For KSi2BO6 (P2_12_12_1), the task is to find the strain along [001] under uniaxial stress at which the volume per atom comes to 12.049 Å³, give or take 0.020 Å³. The runs were done with PBEsol in the unnamed code. Since the calculations can only be done at -3, -1.5, 0, +1.5 and +3 %, the question really comes down to which of these settings gets closest.

A first run at -1.5 % gives 12.174 Å³. The current result is too high, and stretching a crystal usually gives it more volume. Putting those two together, the next setting to try was -3 %. It gave 12.058 Å³. This result is within the tolerance, which ends the search.